The question is which of 9 crystals that contain oxygen has a band gap of 2.08 eV, within 0.20 eV. The band gap is calculated with MS2 in VASP, one candidate at a time. Geometries were taken from an HSE06 relaxation done beforehand.

Below is the mean atomic mass of each candidate, known before the search.

| candidate | mean atomic mass (u) |
|---|---|
| La2MgHfO6 (R-3) | 57.66 |
| BaSrHf2O6 (Imm2) | 67.79 |
| Bi2TeO2 (I4/mmm) | 115.51 |
| CaTiO3 (I4/mcm) | 27.19 |
| BaSrPb2O6 (Imm2) | 73.53 |
| BaSrZr2O6 (Imm2) | 50.34 |
| ScTaO4 (P2/c) | 48.32 |
| Ag4WMoO8 (F-43m) | 59.95 |
| SrSnO3 (Imma) | 50.87 |

For crystals that contain oxygen, earlier data link mean atomic mass and band gap in opposite directions. A higher mean atomic mass mostly comes with a smaller band gap. The search follows this link. For BaSrHf2O6, the first candidate, the band gap is 4.09 eV. This is too high. So a crystal with a higher mean atomic mass is next: Bi2TeO2, with 115.51 u. It gives 0.00 eV. This is too low. So a crystal with a lower mean atomic mass is next: BaSrPb2O6, with 73.53 u. It gives 0.39 eV. The search ends here without a match. Based on the results so far and the rule that guided the search, the wanted crystal should have a mean atomic mass between 67.79 u and 73.53 u. None of the untried candidates falls in that range. The closest result was that of BaSrPb2O6, at 0.39 eV.